Among 16 crystals of space group P-4m2, we look for one with a minimum direct gap within 0.1 eV of 2.3 eV. Calculations with PBEsol in the unnamed plane-wave code are run for one candidate at a time.

The table below lists the formation energy of every candidate, taken from earlier calculations.

```
candidate,formation energy (eV/atom)
Y2I2NCl,-1.177
CaZnO2,-2.117
In3AsP2,-0.198
GaInN2,-0.238
ZrTiCo2Sb2,-0.751
Ga3CuP2S2,-0.502
AlGa7Sb8,-0.120
Al3CuAs2Se2,-0.508
ZrTiCo2As2,-0.903
Ga3CuP2Se2,-0.425
NbAlO4,-2.712
Al2O3,-2.416
Ga3CuP2Te2,-0.284
YTaO4,-3.136
Sr2CdSe2F2,-2.440
Ga3AsP2,-0.372
```

In crystals of space group P-4m2, as earlier results show, the minimum direct gap is mostly smaller where the formation energy is higher. This points to which candidate to take. The first candidate is Al2O3, with a minimum direct gap of 0.3 eV. The result is below the target. We therefore turn to a crystal with a lower formation energy, namely YTaO4 (-3.136 eV/atom), and obtain 2.8 eV. From a straight line through the two latest results, we expect the target near a formation energy of -2.992 eV/atom. The nearest remaining candidate is NbAlO4, with -2.712 eV/atom, which gives 2.2 eV. This is the crystal we were looking for, so the search ends here.